### Dependence of the minimum direct gap of BaClF (half-Heusler) on pressure

At which pressure does the minimum direct gap of BaClF (half-Heusler) come to 6.267 eV, within a tolerance of 0.030 eV? This is established through calculations with LDA using SIESTA. Only the settings 0, 2, 4 and 8 GPa are accessible to calculation.

The starting point is 0 GPa, which gives 6.072 eV. At the limit of the range the value obtained was lower than required. The search therefore moves inward to 2 GPa, for which the calculation gives 6.264 eV. The value falls within the accepted tolerance, which brings the search to an end after two runs.